**The electron affinity across films with (11-20) faces that contain arsenic and the search for a chosen value**

The question addressed here is which of 10 films with (11-20) faces that contain arsenic has an electron affinity of 3.77 eV, within 0.05 eV. The electron affinity is calculated with HSE06 in VASP for one candidate at a time. Before these calculations were carried out, the crystal structures had been relaxed with a different method, r2SCAN.

The table below gives the band gap of the candidates, taken from earlier calculations.

| candidate | crystal structure | film | band gap (eV) |
|---|---|---|---|
| KSn2AsBr2(11-20) | P-6m2 | 4.2 Å | 1.77 |
| Al5SbAs3P(11-20) | R3m | 4.0 Å | 2.64 |
| Al4Sb3As(11-20) | R3m | 6.4 Å | 0.73 |
| Al3SbAs2(11-20) | P3m1 | 10.3 Å | 1.24 |
| AlGa2SbAs2(11-20) | P3m1 | 8.2 Å | 1.52 |
| GaAlAs2(11-20) | R3m | 4.0 Å | 2.48 |
| Al4GaSb2As3(11-20) | R3m | 4.2 Å | 2.38 |
| MgCdAsCl(11-20) | P3m1 | 6.6 Å | 1.45 |
| Al3Ga2As5(11-20) | R3m | 6.0 Å | 0.94 |
| AlTlAsP(11-20) | P3m1 | 12.3 Å | 1.08 |

The choice of candidates is guided by earlier results for films with (11-20) faces that contain arsenic, in which the electron affinity is mostly smaller where the band gap is larger. The search begins with Al4GaSb2As3(11-20), whose electron affinity comes out as 3.46 eV. This falls short of the target, and the search therefore turns to a crystal with a smaller band gap, namely KSn2AsBr2(11-20) (1.77 eV). Its result is 3.06 eV. Contrary to what the rule of thumb suggests, the value for KSn2AsBr2(11-20) lies further from the target, and the band gap clearly does not account for everything. The search proceeds nonetheless. With the value too low, the next choice is Al3Ga2As5(11-20), which has a smaller band gap of 0.94 eV and gives 4.74 eV. A linear estimate from the two latest results gives a band gap of about 1.42 eV for the target, and MgCdAsCl(11-20), which at 1.45 eV comes nearest among the remaining crystals, gives 4.05 eV. A straight line through the last two results puts the target at a band gap of about 1.66 eV. Among the remaining candidates, AlGa2SbAs2(11-20) comes nearest, with 1.52 eV, and it gives 3.80 eV. This is accordingly the crystal that the search set out to find.